Task: find the strain along [100] under uniaxial stress at which the transverse strain of CuAgSnSe3 (Cm) reached -0.452 %, within 0.050 %. Calculations were run with PBE+D3 in CP2K 2026.2. Runs were possible only at -1.5, -0.75, +0.75 and +1.5 %.

Run 1 was made at -0.75 % and gave 0.242 %. So far the result was too high. It is known that a crystal that is stretched in one direction usually shrinks across it. On that basis +1.5 % was chosen next. It gave -0.483 %. The search ended here, since the result was inside the tolerance. Total: two runs. Interpolated between runs: exactly -0.452 % at about +1.404 %.